### The distance to the site's neighbours of CaMo2PbO8 (I-4) as a function of share of O replaced by Cl

The question for CaMo2PbO8 (I-4) is at which share of O replaced by Cl its distance to the site's neighbours reaches 2.3714 Å, within 0.0080 Å. We answer it with PBEsol calculations in the unnamed code. It is worth keeping in mind that the runs are limited to a fixed set of settings, namely 0, 3.12, 6.25 and 12.5 %.

The first run, at 12.5 %, gives 2.4217 Å.

Since the first run, made at the end of the range, gave a value that was too high, every setting that could lower it lies on the same side. We take 3.12 % next and find 2.3768 Å. This result is close enough to the target of 2.3714 Å, and the search stops after two runs.